# Selecting one of the crystals that contain magnesium by its formation energy

A crystal with a formation energy of -0.684 eV/atom, within 0.100 eV/atom, is sought among 9 crystals that contain magnesium. One candidate at a time is calculated with PBEsol in VASP 6.6.1. We list the volume per atom of the candidates in the table below. The values are taken from earlier calculations.

```
candidate    structure  volume per atom (Å³)
Mg3Cd3Te5Se       P3m1                32.714
Mg4GeSnO8         P3m1                11.541
Mg2Zn2CdS5         R3m                21.628
MgZrHfO5          Amm2                13.220
MgScTe2I          P2/m                28.485
MgZn3CdTe5         R3m                30.228
Mg3Hg3Se5S        P31m                26.960
SrMgZrHfO6        Pmm2                14.003
MgHfO3             R32                11.348
```

Earlier results are available for crystals that contain magnesium. They show that the formation energy mostly rises with the volume per atom, so a larger volume per atom points to a higher formation energy. This guides the selection.

Starting with Mg4GeSnO8, the result is -2.280 eV/atom. The result is below the target. A larger volume per atom is chosen next: Mg2Zn2CdS5, with 21.628 Å³, which gives -0.992 eV/atom. This result is too low, so the next candidate should have a larger volume per atom. It is Mg3Hg3Se5S, with a volume per atom of 26.960 Å³, and gives -0.701 eV/atom. This value is within the tolerance. The search ends with this crystal, after three runs.